The question is which share of Se replaced by P brings the volume per atom of LaSe (rock salt) to 26.79 Å³, within 0.03 Å³. Each run uses PBEsol in Quantum ESPRESSO 7.5. Only the settings 0, 25, 50, 75 and 100 % are available for runs.

The first run, at 0 %, gives 27.27 Å³. The first run used the extreme setting and gave a value that is too high, so only settings on one side remain. The next is 50 %, which gives 26.93 Å³. A linear estimate from the last two runs puts the target near 71 %. The closest setting, 75 %, yields 26.79 Å³. The result lies within tolerance, and the search is complete after three runs.